Here we search for one setting. What biaxial strain in the (10-10) plane brings the density of InCuAgSn (P3m1) to 8.29 g/cm³? We accept any result within 0.01 g/cm³. The runs use VASP with LDA. Keep in mind that we cannot pick any setting we like. Runs exist for 0, +1, +2 and +3 % and nothing else.

We start at 0 %. The result is 8.36 g/cm³.

So far the value is too high. Since stretching a crystal usually lowers its density, the search moves to +1 %. That run gives 8.29 g/cm³.

That is within the tolerance, so the search ends.